Si (Ia-3): adjusting pressure to reach a wanted volume per atom

For Si (Ia-3), we look for the pressure that brings the volume per atom to 17.5 Å³, allowing a tolerance of 0.1 Å³. Each run is a calculation with r2SCAN in VASP. The calculations are limited to a fixed set of settings, namely 0, 1.5, 3 and 4.5 GPa, and no values in between are available.

Starting at 0 GPa, we find 18.3 Å³. The value so far is too high. Since pressure lowers the volume per atom, the next setting should lie on the side this indicates, and so we take 3 GPa, which gives 17.8 Å³.

A linear estimate from the last two runs puts the target at roughly 4.8 GPa. The nearest setting is 4.5 GPa, which gives 17.5 Å³. This is within the tolerance, and the search is complete after three runs.